We want to find the pressure at which Si13Ge (Cm) has a lattice parameter c of 9.4271 Å, allowing a tolerance of 0.0020 Å. The calculations use r2SCAN in VASP. The available settings for this search are 0, 0.5, 1 and 1.5 GPa, so the answer has to be taken from these alone.

The initial setting is 0 GPa, and it gives 9.4444 Å. Because pressure usually shortens the lattice parameters, a result that is too high tells us which side of the range to try next. We therefore choose 0.5 GPa and obtain 9.4282 Å. Since this matches the target of 9.4271 Å within the tolerance, no further runs are needed.